**The uniaxial stress of GaInS2 (P-6m2) as we varied the strain along [0001] under uniaxial stress**

What we set out to find was the strain along [0001] under uniaxial stress that brought the uniaxial stress of GaInS2 (P-6m2) to 0.55 GPa within 0.10 GPa, using PBE+D3 calculations in SIESTA 5.4.2. Only the settings -3, -1.5, +1.5 and +3 % are admissible for the calculations.

We opened with a run at +3 %. It returned 0.91 GPa. At this point the value was too high. We knew that more stretching needs more tensile stress, so we moved to -1.5 %, which gave -0.66 GPa. Joining the last two results with a straight line pointed to about +2.0 % for the target. The run at +1.5 %, the nearest available setting, gave 0.54 GPa. So we had hit the target within the tolerance and stopped.